# Screening crystals that contain niobium for a target formation energy

Goal: a formation energy of -0.3662 eV/atom, within 0.0400 eV/atom, among 12 crystals that contain niobium. One candidate per run, calculated with r2SCAN in GPAW 26.7.0. Earlier calculations give the volume per atom of each candidate:

```
candidate,volume per atom (Å³)
ZrNb5N6 (Cmmm),10.94
TaNb4N5 (P-6m2),10.82
TiNbSi2Ge2 (C2),15.13
Nb2CN (C2/m),11.03
NbAl5AgW2 (Fmm2),15.98
NbGe2 (P6_222),16.10
Zr2TaNb2N5 (Imm2),11.20
TiNbGe4 (F222),15.95
YNbNi2Sn2 (R3m),19.45
NbC (rock salt),11.22
NbAlNiRu (P4mm),13.96
NbMo2N3 (P-6),10.98
```

Within crystals that contain niobium, candidates with a larger volume per atom have mostly shown a higher formation energy in earlier results, which directs the selection.

The search starts with NbC, whose formation energy comes out as -0.7017 eV/atom. The result lies below the target, so the search moves to a larger volume per atom. TiNbSi2Ge2, at 15.13 Å³, gives -0.4255 eV/atom. Linear estimate: volume per atom of about 15.97 Å³. Nearest remaining candidate: NbAl5AgW2 (15.98 Å³), giving 0.0003 eV/atom. The last two results give a linear estimate of about 15.25 Å³ for the volume per atom, so TiNbGe4, at 15.95 Å³, is next. It gives -0.3694 eV/atom. The search stops here, since this crystal matches -0.3662 eV/atom.